We look for the biaxial strain in the (010) plane that brings the mean nearest-neighbour distance of LaScS3 (Pnma) to 2.607 Å, to within 0.001 Å, calculating with PET-MAD-S 1.6 in UPET. The settings available for the runs were -2.25, -1.5, -0.75 and 0 %, and no others.

We start at -0.75 %, which gives 2.616 Å.

The value so far is too high. Since stretching a crystal usually moves its atoms apart, the next setting should lie on the side that corrects this, so we try -1.5 %, which gives 2.607 Å.

That is close enough to the target of 2.607 Å, and the search stops after two runs.